A Debye temperature of 428 K, to within 20 K, is wanted from among 12 crystals of three elements. The Debye temperature is worked out in VASP 6.6.1 with PBEsol, one crystal at a time.

Earlier calculations give the mean nearest-neighbour distance of each candidate, as listed below.

```
candidate	structure	mean nearest-neighbour distance (Å)
Sr3SiS	Imma	2.9163
SrFe2P2	I4/mmm	2.3739
Li2CuSb	P6_3/mmc	2.6307
Li4PH	I4_1/a	1.9711
MgSiS3	Cc	2.1598
Pb4TeSe3	Pm-3m	3.0997
TiPdSi2	Pmmm	2.6447
InPS4	I-4	2.1239
Li2ZnGe	F-43m	2.6301
ZnPb2Te3	P-3m1	3.0433
ZrTiO4	R-3m	2.0878
ScZr2B6	R-3m	2.0465
```

For crystals of three elements, earlier results link a larger mean nearest-neighbour distance with a lower Debye temperature in most cases. That trend steers the choice of candidate. First candidate: Sr3SiS. It gives 217 K. Since the value is too low, Li2ZnGe is chosen for its smaller mean nearest-neighbour distance of 2.6301 Å. Its result is 426 K. Having found the crystal that meets the target, the search stops after two runs.